The aim is to find the biaxial strain in the (001) plane at which the density of TiCo (CsCl type) reaches 7.051 g/cm³, within 0.020 g/cm³. Calculations with PBEsol in VASP are used to answer this. Calculations are available only at the settings -3, -1.5, 0, +1.5 and +3 %.

A first calculation at +1.5 % gives a value of 6.942 g/cm³.

It is established that stretching a crystal usually lowers its density. Since the value so far is too low, the search moved to 0 %, where the calculation gave 7.010 g/cm³.

A straight line fitted to the previous two runs crosses the target at about -0.9 %. The next calculation uses the closest available setting, -1.5 %, and yields 7.086 g/cm³.

Although the target of 7.051 g/cm³ lies between the results for -1.5 % and 0 %, which are adjacent settings, neither result is within the tolerance. Of the two, -1.5 % comes closest, giving 7.086 g/cm³. Interpolating linearly between them, the target would be reached at about -0.8 %.